The aim of this search is to find which of 12 films that contain germanium has a work function of 4.58 eV, within 0.01 eV. The work function is calculated with PBE in VASP 6.6.1 for one candidate at a time.

Earlier calculations give the mean nearest-neighbour distance for each candidate, as shown in the following table.

```
candidate          crystal structure                     film  mean nearest-neighbour distance (Å)
Ni2Ge3(10-10)                  P-3m1                    3.5 Å                               2.3391
Ni2Ge(100)                      Pnma                    5.2 Å                               2.3761
GeSb2(10-11)                       –  11 Å, Ge at the surface                               2.8597
Ti5Si8Ge2(010)                     –  10 Å, Ge at the surface                               2.5341
LaMn2Ge2(101)                 I4/mmm                    3.8 Å                               2.5612
TiPdGe(10-10)                  P-62m                    9.6 Å                               2.5680
Co2SiGe(001)                    P2_1                    4.5 Å                               2.2925
W3Si4Ge2(001)                      –  12 Å, Ge at the surface                               2.6191
LuAuGe(11-20)                 P6_3mc                    8.9 Å                               2.6797
GeSnC2(11-20)                    R3m                    5.1 Å                               1.7460
NiPdGe(010)                     Amm2                   11.1 Å                               2.4002
Pd2Ir2SiGe(11-20)               P3m1                    4.1 Å                               2.4210
```

Earlier results suggest a useful rule for films that contain germanium: where the mean nearest-neighbour distance is larger, the work function is mostly smaller. The search followed this rule in choosing candidates.

Starting with Ni2Ge(100), the calculated work function is 4.65 eV.

As this is above the target, the next candidate is Pd2Ir2SiGe(11-20), whose mean nearest-neighbour distance of 2.4210 Å is larger. Its calculation yields 4.83 eV.

The calculation for Pd2Ir2SiGe(11-20) departs from the expected trend and moves away from the target. This indicates that other factors besides the mean nearest-neighbour distance play a part. The search continues with the remaining candidates. With the result too high, LuAuGe(11-20) is chosen next for its larger mean nearest-neighbour distance of 2.6797 Å. It gives 3.97 eV.

The last two results define a straight line that reaches the target at a mean nearest-neighbour distance of about 2.4962 Å. Of the candidates not yet calculated, Ti5Si8Ge2(010) (2.5341 Å) is closest, and its result is 4.57 eV.

At 4.57 eV, Ti5Si8Ge2(010) falls within the tolerance, and it is taken as the answer. In all, four runs were needed.